## Pressure and the minimum optical phonon frequency of Sr2H2BrCl (P4mm)

At which pressure does the minimum optical phonon frequency of Sr2H2BrCl (P4mm) equal 106.20 cm⁻¹, within 1.00 cm⁻¹? The question is answered by PBEsol calculations in SIESTA. The setting can take only the values 0, 4, 8, 12 and 16 GPa, and no others are available for calculation.

The search begins at 0 GPa, where the result is 90.89 cm⁻¹. The value from the first run was too low, and that run already used an extreme setting. So the search can only go one way. 4 GPa comes next and gives 100.02 cm⁻¹.

A straight line through the last two runs reaches the target at about 6.7 GPa. The nearest available setting, 8 GPa, gives 106.22 cm⁻¹. This satisfies the tolerance. In total the search comprised three runs.

The runs described above are listed in the following table in the order in which they were carried out.

```
pressure (GPa)  min. optical phonon at Γ (cm⁻¹)
0                                         90.89
4                                        100.02
8                                        106.22
```